### Determination of the share of Zr replaced by Hf that sets the bulk modulus of ZrN (rock salt)

The task is to find the share of Zr replaced by Hf at which the bulk modulus of ZrN (rock salt) reaches 255 GPa, within 1 GPa. This is determined by calculations with PET-OMAD-S in UPET 0.3.1. Permitted settings for the runs: 0, 25, 50, 75 and 100 %.

At 75 %, the calculated value is 263 GPa. The value is too high, and the direction of change is not yet known, so a second run is made at 25 %, giving 249 GPa. A linear estimate from the last two points puts the target near 46 %. The run at 50 %, the closest available setting, gives 255 GPa. The deviation from the target is within the tolerance, which ends the search.